This search concerns MgCu4Sn (F-43m) and its transverse strain. The target is −0.44 %, with a tolerance of 0.06 %. The setting to vary is the strain along [110] under uniaxial stress, and the runs use PET-OMat-S in UPET. Calculations are available only at -2, -1, +1 and +2 %.

A first calculation at −1 % yields 0.27 %. At this point the value is too high. The relevant fact is that a crystal that is stretched in one direction usually shrinks across it. This points to +1 % as the next setting. The run gives −0.26 %.

The last two runs define a straight line. That line meets the target at about +1.7 %. The next run is at the nearest available setting, +2 %, and gives −0.54 %. The search ends without a match. The target −0.44 % falls between the results of the neighbouring settings +1 % and +2 %. Neither lies within the tolerance. The best of the two is +2 %, at −0.54 %. Interpolating linearly, the target would be reached near +1.6 %.